**Searching crystals of two elements for a chosen band gap**

Among 9 crystals of two elements, one was sought with a band gap of 2.6 eV, within 0.3 eV. The r2SCAN+D3(BJ)-ATM calculations, run in the unnamed code, took one candidate at a time. The structures used here had first been relaxed with r2SCAN.

The table gives the mean atomic mass of each candidate, known in advance.

```
candidate	structure	mean atomic mass (u)
MoN	P6_3/mmc	55.0
SiO2	rutile	20.0
WN	P6_3/mmc	98.9
Cu3Sn	Pmmn	77.3
HfO2	rutile	70.2
MgF2	rutile	20.8
Al4C3	R-3m	20.6
Ag3Sn	Pmmn	110.6
HgS	R3m	116.3
```

The choice of candidates drew on a pattern seen earlier in crystals of two elements: where the mean atomic mass was higher, the band gap was mostly smaller. The search began with WN, which gave 0.0 eV. Since the value was below the target, HfO2 was tried next, with a lower mean atomic mass of 70.2 u. The result was 4.5 eV. Joining the last two results with a straight line suggested a mean atomic mass near 82.3 u. Cu3Sn, at 77.3 u, was the nearest remaining choice and gave 0.0 eV. The search ended without a match. Judging by the results so far and the rule that had guided the search, the crystal we wanted should have had a mean atomic mass between 70.2 u and 77.3 u, yet none of the untried candidates fell in that range. The closest result, after three runs, was that of HfO2, at 4.5 eV.